Which pressure gives Pt (fcc) a volume per atom of 15.11 Å³ within 0.04 Å³? Calculations with r2SCAN in VASP answer this. Calculations are available only at 0, 4, 8 and 16 GPa.

The first run, at 0 GPa, gives 15.34 Å³. Because pressure lowers the volume per atom, a value that is too high points to 8 GPa as the next setting. That run gives 14.92 Å³.

A straight line through the last two results puts the target near 4.4 GPa. We run the nearest available setting, 4 GPa, and get 15.12 Å³. The tolerance is met, and the search concludes.